### Share of Al replaced by B needed for a given longitudinal speed of sound in AlN (wurtzite)

This entry records a search for the share of Al replaced by B at which AlN (wurtzite) attains a longitudinal speed of sound of 12.2 km/s to within 0.3 km/s, using PBEsol in VASP 6.6.1. For this question the available runs cover 0, 50, 75 and 100 % only.

At 100 %, the starting point, the calculation yields 16.1 km/s.

Too high at the extreme setting, so the next run moves inward. At 50 % the result is 12.0 km/s. With this the result falls inside the tolerance, so no further runs are needed.